The search looks for the biaxial strain in the (001) plane that brings the strain normal to the plane of In4BP5 (Cm) to -1.401 % within 0.200 %, using PBE calculations in VASP 6.6.1. Runs are possible only at -2, -1, +1 and +2 %.

The search starts at -1 % with a result of 0.763 %. The value is too high, and a crystal that is stretched in a plane usually gets thinner across it. The next setting is therefore +2 %, with a result of -1.490 %.

The result lies within the tolerance of the target, and the search stops after two runs. An exact value of -1.401 % would lie at about +1.88 %, by interpolation.